**The biaxial strain in the (001) plane that gives MgO (rock salt) a chosen minimum direct gap**

Calculations with PBEsol, run in Quantum ESPRESSO, were used to find the biaxial strain in the (001) plane that brings the minimum direct gap of MgO (rock salt) to 4.24 eV, allowing a deviation of 0.02 eV. Calculations for this entry are available only at 0, +1, +2 and +3 %.

The opening run is made at 0 % and comes out at 4.67 eV. Too high at the extreme setting, so the next run moves inward. At +1 % the result is 4.53 eV.

A linear estimate from the last two results puts the target near +3.1 %, so the next run is at +3 %, the closest setting available, and gives 4.23 eV. The result lies within the allowed deviation from the target, so the search ends after three runs.